**A search among crystals that contain niobium for a target density of states near the Fermi level**

The question considered here is which of 12 crystals that contain niobium reaches a density of states near the Fermi level of 0.368 states/eV per atom to within 0.030 states/eV per atom. Calculations in CP2K with PBEsol address it, candidate by candidate. The following table lists the volume per atom of the candidates, taken from earlier calculations.

```
candidate           volume per atom (Å³)
NbMo3 (P2_1/m)                    16.220
ScNbO2 (R-3m)                     10.749
Ti3NbSi2Ge2 (Pmmm)                15.413
NbRu2Mo (P4/mmm)                  14.958
TiNbN2 (P4/mmm)                   10.066
NbVCO (R3m)                       10.242
NbP (WC type)                     15.780
NbSiC2 (R3m)                      12.277
ZrNb2PdSi4 (Pm)                   15.894
NbCo2Pt (P4/mmm)                  12.909
NbAg (P4/mmm)                     17.001
NbRh3 (Cu3Au type)                14.360
```

Earlier results for crystals that contain niobium show that those with a larger volume per atom mostly also have a higher density of states near the Fermi level. This tendency guides the choice of candidates here.

For NbAg, the first crystal considered, the density of states near the Fermi level comes out as 0.976 states/eV per atom.

The result is above the target, which points to a crystal with a smaller volume per atom. For ScNbO2, with a volume per atom of 10.749 Å³, the value obtained is 0.351 states/eV per atom.

This crystal is therefore the one that was sought, and the search ends after two runs.